At what biaxial strain in the (100) plane does the strain normal to the plane of HfNbC2 (P4/mmm) come to -0.428 %, within 0.090 %? Calculations with PBE in SIESTA 5.4.2 answer this. The computed data cover only the settings -1.6, -0.8, +0.8 and +1.6 %.

Initially, at -0.8 %, the value is 0.441 %.

It is known that a crystal that is stretched in a plane usually gets thinner across it. As the value obtained so far is too high, +1.6 % is chosen next and yields -0.821 %.

A straight line through the last two runs reaches the target at about +0.85 %, and the nearest available setting, +0.8 %, gives -0.419 %.

This meets the target within the tolerance and concludes the search.

The following table lists all runs in chronological order.

```
strain (%)  normal strain (%)
-0.8                    0.441
1.6                    -0.821
0.8                    -0.419
```